The question addressed here is at which biaxial strain in the (0001) plane the volume per atom of MgZnO2 (P3m1) comes to 11.55 Å³ within 0.01 Å³. Calculations with LDA+U in Quantum ESPRESSO 7.5 provide the answer. Calculations are available only at the settings 0, +0.5, +1 and +1.5 %.

At +1 %, the initial run gives 11.53 Å³. It is known that stretching a crystal usually gives it more volume. As the result so far is too low, the search moves to +1.5 %, where the value is 11.56 Å³.

The result therefore matches the target of 11.55 Å³ within the tolerance, and no further runs are needed. Between the calculated points, the exact target of 11.55 Å³ corresponds to roughly +1.333 %.